For Ni3Pd (Fm-3m), the pressure giving a minimum optical phonon frequency of 170 cm⁻¹ within 1 cm⁻¹ is searched for, using PBE as implemented in VASP. The settings considered here are restricted to 0, 2, 4 and 8 GPa.

The search is begun at 0 GPa, where 164 cm⁻¹ is found. The first calculation used the setting at one end of the range and gave a value below the target. The search was accordingly restricted to the remaining side, where 4 GPa yielded 174 cm⁻¹. A straight line through the last two runs reaches the target at about 2.4 GPa. The nearest available setting, 2 GPa, gives 170 cm⁻¹. With this value, the target of 170 cm⁻¹ is met within the tolerance, so the search was ended after three runs.